Calculations with Quantum ESPRESSO at the PBEsol level are employed to determine the share of In replaced by B at which the lattice parameter a of InAs (zinc blende) equals 5.10 Å within 0.07 Å. It should be kept in mind that the available settings are limited to 0, 25, 75 and 100 %.

At 25 %, the initial calculation yields 5.76 Å.

This value is too high, and since a single run cannot show which direction to take, a second run is made at 0 %, giving 6.09 Å.

On a linear estimate the target lies at about 75 %, and at 75 %, the nearest setting available, one obtains 5.14 Å.

The result is therefore close enough to the target, and the search concluded after three runs.

All of the runs mentioned in this section appear in the table below, listed in the order they were performed.

\begin{tabular}{lr}
\hline
share replaced (\%) & a (Å) \\
\hline
25 & 5.76 \\
0 & 6.09 \\
75 & 5.14 \\
\hline
\end{tabular}